**A target surface energy among films with (10-10) faces**

The question is which of 10 films with (10-10) faces has a surface energy of 1.83 J/m², within 0.08 J/m². The surface energy is calculated with PBEsol in VASP 6.6.1, one candidate at a time.

The following values of the mean nearest-neighbour distance were calculated earlier. There is one per candidate.

| candidate | crystal structure | film | mean nearest-neighbour distance (Å) |
|---|---|---|---|
| Pd2Si(10-10) | P-62m | 11.2 Å | 2.41 |
| MnCoS2(10-10) | P-3m1 | 8.5 Å | 2.23 |
| Sc2AlGa3N6(10-10) | P31m | 4.9 Å | 1.91 |
| LiMg2(10-10) | P-3m1 | 5.5 Å | 3.01 |
| BaZnO2(10-10) | P3_121 | 6.8 Å | 2.06 |
| NiRuSi(10-10) | P-62m | 5.8 Å | 2.39 |
| In(10-10) | hcp | 14.5 Å | 3.21 |
| In3Ni2(10-10) | P-3m1 | 7.5 Å | 2.53 |
| Nb2CN(10-10) | R-3m | 4.5 Å | 2.03 |
| PdTe2(10-10) | CdI2 type | 7.0 Å | 2.63 |

Among films with (10-10) faces, a larger mean nearest-neighbour distance usually goes with a lower surface energy. The search uses this to pick the next candidate.

First, LiMg2(10-10) is calculated. It gives 0.66 J/m².

The value falls short of the target. The search moves to a smaller mean nearest-neighbour distance. Pd2Si(10-10) has 2.41 Å and gives 1.70 J/m².

A linear estimate from the last two results points to a mean nearest-neighbour distance near 2.33 Å. The closest remaining candidate is NiRuSi(10-10) (2.39 Å). Its result is 2.37 J/m².

The search ends here without a match. Based on the results so far and the rule that guided the search, the wanted crystal should have a mean nearest-neighbour distance between 2.39 Å and 2.41 Å. None of the untried candidates falls in that range. The closest result was that of Pd2Si(10-10), at 1.70 J/m².